## The density of crystals that contain tellurium and a search for a set value

We look for a crystal among 10 crystals that contain tellurium with a density of 5.265 g/cm³. A result within 0.060 g/cm³ counts. Each candidate is calculated on its own with r2SCAN+D3(BJ) in VASP 6.6.1. The mean atomic mass of each candidate is already known. It is listed below.

| candidate | structure | mean atomic mass (u) |
|---|---|---|
| Ga6In2Te3Se5 | P3m1 | 89.10 |
| ZnTe | R-3m | 96.49 |
| InTe | P-1 | 121.21 |
| Ga7InTe3Se5 | P3m1 | 86.28 |
| Sn5TeSe8S | P3m1 | 92.33 |
| ReTeS | P-6m2 | 115.29 |
| TiTe2 | Pa-3 | 101.02 |
| HfTiTe2Se2 | Pm | 106.58 |
| Sc2Te2S | Cm | 75.43 |
| GaSbTeSe2 | C2/m | 95.41 |

The choice was guided by earlier results for crystals that contain tellurium. In that group, those with a higher mean atomic mass mostly have a higher density.

We start with GaSbTeSe2. The result is 6.062 g/cm³.

The result is above the target. The next candidate should have a lower mean atomic mass. We choose Ga7InTe3Se5, at 86.28 u. It gives 5.260 g/cm³.

This is within the tolerance. So this crystal is the one, found after two runs.